On the shear strain between [11-20] and [1-100] required for a chosen mean nearest-neighbour distance in SiC (P6_3mc)

The task is to determine the shear strain between [11-20] and [1-100] that brings the mean nearest-neighbour distance of SiC (P6_3mc) to 1.8936 Å ± 0.0010 Å, by calculations with PBE in VASP. No setting other than 0, +2.25, +4.5 and +6.75 % is available for a run.

At +4.5 %, the starting point, the result is 1.8796 Å.

Since the value is too low and one run cannot indicate the direction, +6.75 % is tried next and gives 1.8728 Å.

A straight line through the last two runs reaches the target at about -0.1 %. The nearest available setting is 0 %, which gives 1.8943 Å.

This is within the tolerance, and the search ends.